### Tuning the minimum direct gap of Ba2TiSnO6 (Pmm2) by biaxial strain in the (001) plane

At which biaxial strain in the (001) plane does Ba2TiSnO6 (Pmm2) have a minimum direct gap of 1.561 eV, within 0.030 eV? This is determined with PBE calculations in SIESTA. Only the following settings are available for runs: -2, -1, 0, +1 and +2 %.

At 0 %, the result is 1.870 eV.

This is too high, and one run does not show which direction lowers it. A second run at −1 % gives 2.031 eV.

A straight line through the last two runs reaches the target near +1.9 %. The nearest available setting, +2 %, gives 1.556 eV.

That meets the target within the tolerance. The search stops here after three runs.